Finding the biaxial strain in its plane that gives SnSe2 (single layer) a target maximum zone-centre phonon frequency without LO shift

Runs with SevenNet-0+D3(BJ) in SevenNet are to find the biaxial strain in its plane at which the maximum zone-centre phonon frequency without LO shift of SnSe2 (single layer) is 193.0 cm⁻¹, within 0.7 cm⁻¹. Settings other than -1.2, 0, +1.2 and +2.4 % cannot be run.

Run 1, at 0 %, gives 197.0 cm⁻¹.

Too high. A second run at -1.2 % shows which way to go. It gives 201.7 cm⁻¹.

The last two points, joined by a straight line, give about +1.0 %. Closest available is +1.2 %, giving 192.5 cm⁻¹.

This is within tolerance, and the search ends after three runs.

The runs described above are listed below in the order they were made.

| strain (%) | max. phonon at Γ, no LO shift (cm⁻¹) |
|---|---|
| 0 | 197.0 |
| -1.2 | 201.7 |
| 1.2 | 192.5 |